The task: find the strain along [100] under uniaxial stress that gives Fe2Ni9Pt (P4/mmm) a transverse strain of −0.75 %, within 0.08 %. We use EAM in LAMMPS. Only the settings -2, -1, +1 and +2 % are available for a run, and the search stays within them.

We start at −2 % and obtain 0.85 %. So far the value is too high. We know that a crystal that is stretched in one direction usually shrinks across it. This points to −1 % as the next setting, and it yields 0.42 %. The last two runs, joined by a straight line, point to about +1.7 %. At +2 %, the nearest available setting, we find −0.78 %. With this value inside the tolerance, no further run is needed.

The next table sums up the runs in the order in which the text describes them.

```
strain (%)	transverse strain (%)
-2	0.85
-1	0.42
2	-0.78
```